Worked exercise: searching single layers for a given electron affinity

Calculations with PBE in GPAW, one candidate at a time, are used to find which of 16 single layers has an electron affinity of 4.16 eV, within 0.09 eV. A relaxation with rev-vdW-DF2 preceded these calculations and provided the crystal structures. For each candidate, the band gap is available from earlier calculations, as listed here.

```
candidate  band gap (eV)
PtSnP2Se6            1.0
PbIF                 2.4
GaTe                 1.5
GeBi2Te4             1.1
MoO3                 1.6
Sb4Te3Se3            0.7
MoSe2                1.5
WS2                  1.9
GeS                  1.6
Ge2PBr               1.2
TiNiCl6              1.3
PbSb2Te4             0.8
MnSnCl6              1.2
GePbS3               2.2
MoS2                 1.7
ZrSe2                0.3
```

Since earlier results for single layers show the electron affinity mostly falling as the band gap rises, we choose candidates with this in mind. Starting with GeBi2Te4, we find an electron affinity of 3.89 eV. The result is below the target. The next candidate should have a smaller band gap, so we take PtSnP2Se6 (1.0 eV) and obtain 4.16 eV. The result fits the target of 4.16 eV, so this is the crystal we wanted. In all, the search took two runs.